Which pressure gives TiAl6Ru3 (Amm2) the required density

The task is to find the pressure at which the density of TiAl6Ru3 (Amm2) reaches 6.26 g/cm³, within 0.03 g/cm³. PBEsol calculations in the unnamed plane-wave code provide the answer. The available runs cover 0, 5, 10 and 20 GPa and no settings in between.

At 0 GPa, the first run yields 6.08 g/cm³.

The current result is too low, and pressure raises the density. The search therefore tries 5 GPa next and obtains 6.26 g/cm³. This is close enough to 6.26 g/cm³ to meet the tolerance, so no further runs follow.